### Finding the biaxial strain in the (0001) plane that gives WMoN2 (P6_3/mmc) a chosen density

This page records a search for the biaxial strain in the (0001) plane at which the density of WMoN2 (P6_3/mmc) comes to 12.86 g/cm³, with a tolerance of 0.03 g/cm³. All runs use PBE in the unnamed code. The runs are restricted to -1.5, -0.75, 0, +0.75 and +1.5 %. No other settings can be used.

At -0.75 %, the first value obtained is 12.71 g/cm³. The current value is too low. It is known that stretching a crystal usually lowers its density, so -1.5 % is the sensible next step. The run at -1.5 % gives 12.85 g/cm³. The result lies within the tolerance, which ends the search after two runs.